Screening crystals of space group P6_3/mcm that contain silicon by lattice parameter c

Goal of this workflow: among 9 crystals of space group P6_3/mcm that contain silicon, find one whose lattice parameter c is within 0.0100 Å of 4.9068 Å. The candidates are calculated one at a time in UPET at the PET-OMAD-S level. To guide the choice, here is the known mean atomic mass of each candidate.

```
candidate  mean atomic mass (u)
Hf5Si3                      122
Zr3Ti2Si3                    57
Ti5Si3                       40
Ti3V2Si3                     41
Ta5Si3                      124
Hf3Ti2Si3                    89
Ti2Nb3Si3                    57
Nb5Si3                       69
Y5Si3                        66
```

The search draws on a trend seen in earlier results for crystals of space group P6_3/mcm that contain silicon: a higher mean atomic mass mostly comes with a larger lattice parameter c.

For Hf5Si3, the first candidate, we get 5.4464 Å.

We need to come down, so we try Hf3Ti2Si3, whose mean atomic mass of 89 u is lower. The calculation gives 5.2273 Å.

A straight line through the last two results puts the target at a mean atomic mass of about 41 u. Of the candidates left, Ti3V2Si3 comes nearest with 41 u, and it gives 4.9099 Å.

This is the crystal we were looking for, and the search ends here.